At which biaxial strain in the (001) plane does the density of Mg2Zn2Te3Se (Pm) reach 4.427 g/cm³, within 0.009 g/cm³? This was determined with PBEsol calculations in VASP 6.6.1. At 0, +1, +2 and +3 %, and at no other setting, runs could be performed.

A value of 4.537 g/cm³ is obtained in the first run, at +1 %. Given that stretching a crystal usually lowers its density, and that the value so far is too high, the next setting is +2 %. It gives 4.480 g/cm³. A linear estimate from the last two points puts the target near +2.9 %, so the next run is at +3 %, the closest available setting. It yields 4.425 g/cm³. This lies within the tolerance, so the search ends here.